### Crystals that contain niobium screened for a given formation energy

The task was to find which of 11 crystals that contain niobium had a formation energy of -2.214 eV/atom, within 0.070 eV/atom. The formation energy was calculated with PBE in Quantum ESPRESSO for one candidate at a time.

The table below gives the mean atomic mass of every candidate, which was known beforehand.

```
candidate,structure,mean atomic mass (u)
Nb8C3N5,Pmmm,53.1
Nb2WCN2,P-6m2,68.3
NbW2O8,Amm2,53.5
TiNbCN,P3m1,41.7
KNbSO2,P4mm,39.2
NbMnO4,Cmmm,35.3
TaNbVC3,Imm2,60.1
NbReSi,P-62m,102.4
Nb6SiAs,Pm-3,82.6
Ti2NbCN2,P3m1,38.1
TiNbCo6,P-6m2,61.8
```

Among crystals that contain niobium, earlier results indicated that the formation energy was mostly higher where the mean atomic mass was higher. The search was guided by this.

The calculation for the first candidate, TiNbCo6, gave -0.168 eV/atom.

Since the value was too high, the next candidate had a lower mean atomic mass. This was NbMnO4, with a mean atomic mass of 35.3 u, and it gave -2.231 eV/atom.

This was the crystal we had been looking for, and the search ended there.